Using GPAW with PBEsol, we determine the pressure at which the density of Si3C (R3m) comes to 3.099 g/cm³, allowing a tolerance of 0.020 g/cm³. Runs are limited to 0, 5, 10, 15 and 20 GPa, and no intermediate settings are available.

A first calculation is made at 0 GPa and gives 2.816 g/cm³.
So far the value is too low. It is known that pressure raises the density. The search therefore moves to 10 GPa, which gives 3.039 g/cm³.
The last two results define a straight line that meets the target at about 12.7 GPa. At 15 GPa, the nearest setting available, the value is 3.138 g/cm³.
None of the available settings gives a result within the tolerance of the target value. The target, 3.099 g/cm³, lies between the results for 10 GPa and 15 GPa, which are adjacent settings. The closest result is 3.138 g/cm³, for 15 GPa, and a straight line between the two results meets the target at about 13.0 GPa.